For SrCa2As2 (P-3m1), runs with r2SCAN+D3(BJ)-ATM in the unnamed code were used to locate the biaxial strain in the (0001) plane that gives an electronic permittivity of 6.414 ± 0.006. The search is restricted to the computed settings, namely -2.4, -1.2, 0, +1.2 and +2.4 %.

The run at 0 %, the first of the series, gives 6.448.

This is above the target. Since one run does not show which direction to take, a second run is made at +1.2 %, giving 6.504.

On a straight line through the last two results, the target lies at approximately −0.7 %. At −1.2 %, the closest available setting, the value is 6.414.

This value lies within the tolerance of the target, and the search stops after three runs.